### Setting the shear strain between [001] and [100] so that K2TaNbO6 (P4/mmm) has the required mean nearest-neighbour distance

Which shear strain between [001] and [100] gives K2TaNbO6 (P4/mmm) a mean nearest-neighbour distance of 2.1520 Å, within 0.0008 Å? Runs with PBEsol in VASP settle this. Calculations can only be run at the following settings: 0, +1.8, +3.6 and +5.4 %.

The first run, at 0 %, gives 2.1572 Å.

The first run, at the outermost setting, gave a value that is too high. With that, the search can only move in one direction. Next comes +3.6 %, with a result of 2.1470 Å.

A straight line through the two latest results meets the target near +1.8 %, so the next run is at +1.8 %: 2.1519 Å.

That lies within the tolerance, and the search is complete after three runs.